# Search over biaxial strain in the plane normal to [001] for a set pressure in PbO (P4/nmm)

At what biaxial strain in the plane normal to [001] does the pressure of PbO (P4/nmm) reach -2.08 GPa, within 0.08 GPa? Calculations with PBEsol in the unnamed code answer this. Runs are available only at +0.6, +1.2, +1.8 and +3 %.

The search starts at +0.6 %. The result there is -0.46 GPa. So far the result is too high. Since stretching a crystal lowers the pressure in it, the search moves to +1.2 %. The value there is -0.90 GPa. The next setting comes from a straight line through the last two runs, which gives about +2.81 %. The nearest available choice is +3 %. The run there gives -2.03 GPa. This is within the tolerance of the target. The search ends.